The question is which of 10 crystals of space group I4_1/a has an effective electron mass of 1.0 mₑ, within 0.1 mₑ. We calculate the effective electron mass with PBE in GPAW, one candidate at a time.

So before starting, here is the band gap of each candidate, as found in earlier calculations.

| candidate | band gap (eV) |
|---|---|
| RbReO4 | 4.3 |
| SrWO4 | 4.4 |
| ZnCdF4 | 3.3 |
| NaReO4 | 3.8 |
| BaTeO4 | 2.7 |
| ZrHfO4 | 4.3 |
| NbAlO4 | 2.9 |
| AgReO4 | 2.5 |
| TaBiSe4 | 0.5 |
| ZrGeO4 | 3.7 |

So for crystals of space group I4_1/a, the earlier results suggest a rule: when the band gap is larger, the effective electron mass is mostly larger too. We use that to pick candidates. We start with SrWO4, and its effective electron mass comes out at 2.6 mₑ. We're over the target, so the next candidate should have a smaller band gap. AgReO4 has 2.5 eV, and it comes out at 1.0 mₑ. Since the result is within the tolerance of the target value, this is the crystal we wanted.